Suppose we need a crystal with a formation energy of −0.5074 eV/atom, within 0.0900 eV/atom, and we have 13 crystals of space group P4mm to choose from. The formation energy is calculated with r2SCAN in VASP, one candidate at a time.

Before we start, it helps to look at what earlier calculations tell us. The following table gives the mean nearest-neighbour distance for each candidate.

\begin{tabular}{lr}
\hline
candidate & mean nearest-neighbour distance (Å) \\
\hline
WSO6 & 1.598 \\
Al2CuRh & 2.499 \\
NbGaRhRu & 2.625 \\
SrTi2SnO6 & 2.009 \\
YCd2PC & 2.384 \\
NbW2Mo & 2.752 \\
HfSnPb2O6 & 2.143 \\
In4Cu3Sn & 2.854 \\
WTeO6 & 1.858 \\
W3MoO12 & 1.819 \\
ZnSn2Pb2Te5 & 3.037 \\
WSeO6 & 1.710 \\
TaWSi2Ge2 & 2.662 \\
\hline
\end{tabular}

We can let earlier results guide the search. Among crystals of space group P4mm, those with a larger mean nearest-neighbour distance have mostly also shown a higher formation energy. Our first choice is NbW2Mo. Its formation energy turns out to be −0.0555 eV/atom. To bring the value down toward the target, we pick a crystal with a smaller mean nearest-neighbour distance, namely Al2CuRh with 2.499 Å. It yields −0.5229 eV/atom. Since this result falls within the tolerance, we have found the crystal that matches −0.5074 eV/atom, after two runs.